One of 14 crystals that contain niobium is wanted with a density of 5.833 g/cm³, within 0.300 g/cm³. Candidates are calculated one at a time with r2SCAN, using the unnamed code.

For every candidate, the mean atomic mass is known in advance and given in the following table.

```
candidate   structure  mean atomic mass (u)
NbAl5Pt2       I4/mmm                  77.2
Nb2NiSi2         Immm                  60.1
TaNbN2             Pc                  75.5
K3Ta2NbO9      P4/mmm                  47.7
BaSrTiNbO6     P4/nmm                  46.2
NbAlW           P-6m2                 101.2
Zr3NbC4         Pm-3m                  51.8
Ta2NbCN2        P-6m2                  82.5
Ta5Nb3N8         Amm2                  81.0
NbRhIr2        P4/mmm                 145.1
NbAsSe4          Cmmm                  80.6
Nb3Ag            Cmmm                  96.6
Nb3W            Fm-3m                 115.6
NbWMo2         P4/mmm                 117.2
```

For crystals that contain niobium, previous calculations show that those with a higher mean atomic mass usually also have a higher density, and the search makes use of this trend. First in line is Nb3W, with a calculated density of 11.071 g/cm³. The value lies above the target. A lower mean atomic mass is needed, and TaNbN2, with 75.5 u, gives 11.581 g/cm³. With TaNbN2, the value went the wrong way, which shows that the mean atomic mass is not the only thing that matters. Even so, the search carries on. Being too high, the result points towards a lower mean atomic mass, so BaSrTiNbO6 is tried next. Its mean atomic mass is 46.2 u, and it yields 5.921 g/cm³. That is within the tolerance, so this crystal is the one the search was looking for, found after three runs.